The task is to find, among 11 films with (110) faces, a crystal with an ionisation energy of 5.988 eV, within 0.070 eV. Each candidate is calculated in turn with r2SCAN+rVV10 in VASP. Structural relaxation was done in a separate step with r2SCAN, ahead of these calculations.

Earlier calculations give the band gap of each candidate, listed below.

| candidate | crystal structure | film | band gap (eV) |
|---|---|---|---|
| HgS(110) | zinc blende | 8.3 Å | 1.0 |
| ZnS(110) | zinc blende | 3.8 Å | 3.3 |
| BN(110) | zinc blende | 15.3 Å | 3.1 |
| MgSiAs2(110) | I-42d | 10.5 Å | 1.2 |
| PbSe(110) | rock salt | 11.0 Å | 0.3 |
| GaInS3(110) | C2/m | 11.0 Å | 0.5 |
| CdSe(110) | zinc blende | 10.8 Å | 1.6 |
| Mg2SeS(110) | P4/mmm | 13.3 Å | 2.9 |
| BP(110) | zinc blende | 14.4 Å | 0.6 |
| BeSnAs2(110) | I-42d | 7.9 Å | 0.7 |
| LaVO4(110) | I4_1/amd | 10.5 Å | 3.2 |

Earlier results for films with (110) faces show that those with a larger band gap mostly have a higher ionisation energy. We use this to guide the choice.

1. Our first calculation is for BeSnAs2(110), and it gives an ionisation energy of 5.214 eV.
2. Since the result is below the target, we pick a crystal with a larger band gap, namely CdSe(110) (1.6 eV). It gives 5.957 eV.

That meets the target of 5.988 eV, and this crystal is the one we were after.